Here's the question. At what strain along [001] under uniaxial stress does the band gap of Zr2Cd2P3Cl3 (C2/m) reach 0.605 eV, within 0.007 eV? We answer it with LDA calculations in CP2K. The structures weren't relaxed with the same method. That was done beforehand with PBE+D3(BJ). The choices are 0, +1, +2 and +3 %. Those are the only settings we can run.

The first run is at +1 %, and it gives 0.665 eV. The value is too high. To see which way it moves, we need a second run. At +2 % it's 0.603 eV. Close enough to 0.605 eV. We can stop.